### Which pressure gives ZnTe (P6_422) the wanted band gap

I looked for the pressure that brings the band gap of ZnTe (P6_422) to 1.299 eV, within 0.010 eV, using TPSSh in VASP 6.6.1 and trying one setting after another. For the structures, I took the ones previously relaxed with HSE06. The settings open to us are 0, 2, 4, 6 and 8 GPa, and no other values can be run.

To begin with I tried 0 GPa, which gave 1.103 eV. With the first run at the very end of the range and its value too low, there was just one direction left to go. 2 GPa came next and gave 1.294 eV. Since this lies within the tolerance, the search was complete after two runs.